## TaNbC2 (P-6): setting the mean nearest-neighbour distance by changing the biaxial strain in the (0001) plane

The target is a mean nearest-neighbour distance of 2.1549 Å for TaNbC2 (P-6), with a tolerance of 0.0008 Å. The biaxial strain in the (0001) plane is varied, and each setting is calculated with LDA in VASP. Only the values -1.5, 0, +1.5 and +3 % can be sampled in the calculations.

A first run at 0 % yields 2.1425 Å. The last value was too low. It is known that stretching a crystal usually moves its atoms apart. This points to +1.5 % as the next setting. The run gave 2.1463 Å. The direction was right, but the step was too small. A run further on, at +3 %, gives 2.1551 Å. This meets the target of 2.1549 Å within the tolerance. The search ends. Interpolation between the runs gives about +2.97 % for a value of exactly 2.1549 Å.